The search looks among 8 crystals of space group I4/m that contain oxygen for one with a band gap of 2.2 eV, within 0.1 eV. Each candidate is calculated in turn with r2SCAN in the unnamed code. Earlier calculations provide the formation energy of all candidates. They are collected in the table below.

| candidate | formation energy (eV/atom) |
|---|---|
| Sr2TiPbO6 | -2.6581 |
| TaPb2BiO6 | -1.8531 |
| Ca2TiPtO6 | -2.5676 |
| Sr2ZrSnO6 | -3.0491 |
| Mg4VO5 | -2.8015 |
| Ca2ZnWO6 | -2.6655 |
| Sr2HfSnO6 | -3.0757 |
| Sr2TiSnO6 | -2.9637 |

Earlier results for crystals of space group I4/m that contain oxygen show that those with a higher formation energy mostly have a smaller band gap. This trend guided the choice of candidates. The first candidate is Sr2ZrSnO6. Its band gap is 4.8 eV. The result is above the target. So the next candidate has a higher formation energy: Ca2TiPtO6, at -2.5676 eV/atom. It gives 1.3 eV. A straight line through the last two results puts the target at a formation energy of about -2.6914 eV/atom. Of the remaining candidates, Ca2ZnWO6 comes nearest, with -2.6655 eV/atom. It gives 3.4 eV. A straight line through the two latest results points to a formation energy near -2.6096 eV/atom. Sr2TiPbO6 has a formation energy of -2.6581 eV/atom, the closest among those left. The result is 2.2 eV. This crystal is the one sought. The search needed four runs in total.